Calculations with optB88-vdW in SIESTA were used to determine at which biaxial strain in the (010) plane the band gap of TiBr2F2 (Cmmm) comes to 0.49 eV, within 0.01 eV. Runs are available at -0.8, 0, +0.8 and +1.6 % and at no other settings, which means the setting in question can only be one of these.

The initial run is made at 0 % and gives 0.40 eV.

Being too low, this value calls for a second run to settle the direction, made at -0.8 % and giving 0.35 eV.

Drawing a straight line through the two most recent points puts the target at roughly +1.44 %, and the run at +1.6 %, the nearest available setting, yields 0.49 eV.

The run at +1.6 %, with 0.49 eV, meets the target of 0.49 eV, and the search ends after three runs.